Aim: find the share of As replaced by Bi at which NiAsP (Pca2_1) has a lattice parameter b of 5.81 Å, within 0.01 Å. Method: PBEsol, run in the unnamed code. Calculations are limited to 0, 25, 50, 75 and 100 %.

The first run, at 25 %, gives 5.66 Å. This falls short, but a single run gives no direction. A second run, at 0 %, gives 5.55 Å. Drawing a straight line through the last two results puts the target near 59 %. At 50 %, the nearest available, the value is 5.74 Å. A straight line through the two latest points meets the target at roughly 68 %. Next is 75 %, the nearest available, giving 5.81 Å. This lies close enough to the target of 5.81 Å, and the search stops after four runs.